This search concerns SiC (wurtzite): which biaxial strain in the (11-20) plane brings its mean nearest-neighbour distance to 1.8925 Å, within 0.0020 Å? Each run is a calculation with PBEsol in GPAW. The runs are restricted to the settings -2, -1, 0, +1 and +2 %. Intermediate values cannot be computed.

The initial run at 0 % gives a value of 1.8867 Å. As stretching a crystal usually moves its atoms apart, and the present result is too low, the setting +2 % lies on the appropriate side. Its run gives 1.8995 Å. A straight line through the last two runs reaches the target at about +0.9 %. The nearest setting available is +1 %, which gives 1.8931 Å. This agrees with the target of 1.8925 Å within the tolerance. The search stops.